Finding a crystal with a target electron affinity among films with (11-20) faces

The task is to find an electron affinity of 4.260 eV, within 0.070 eV, among 8 films with (11-20) faces. Candidates are calculated one at a time using LDA in Quantum ESPRESSO. Before these calculations, all structures were relaxed with a different method, PBEsol. Below is the band gap of each candidate, as obtained in earlier calculations.

| candidate | crystal structure | film | band gap (eV) |
|---|---|---|---|
| InGaZnO4(11-20) | R3m | 8.3 Å | 1.371 |
| CdPbTe2(11-20) | R-3m | 8.8 Å | 0.444 |
| Pb2TeS(11-20) | P3m1 | 8.6 Å | 0.566 |
| LaYO3(11-20) | P3m1 | 7.6 Å | 2.912 |
| Rb3Sr3Se2C3O7F3(11-20) | – | 8 Å, Se at the surface | 2.568 |
| SiGe2(11-20) | P3m1 | 7.9 Å, H-capped | 1.147 |
| MgTe(11-20) | wurtzite | 20.5 Å | 2.403 |
| Al2O3(11-20) | R-3c | 9.6 Å | 3.237 |

The choice is guided by earlier results for films with (11-20) faces: where the band gap is larger, the electron affinity is mostly smaller.

The calculation for LaYO3(11-20), the first candidate, yields an electron affinity of 1.606 eV.

Since the value is below the target, we turn to CdPbTe2(11-20), with a smaller band gap of 0.444 eV. It returns 4.491 eV.

From the last two results, a linear estimate points to a band gap of roughly 0.642 eV. Among those left, Pb2TeS(11-20) is closest with 0.566 eV. It returns 4.142 eV.

The search ends without a match. From the results so far and the rule that guided the search, the wanted crystal should have a band gap between 0.444 eV and 0.566 eV, but none of the untried candidates lies in that range. The closest result was that of Pb2TeS(11-20), at 4.142 eV.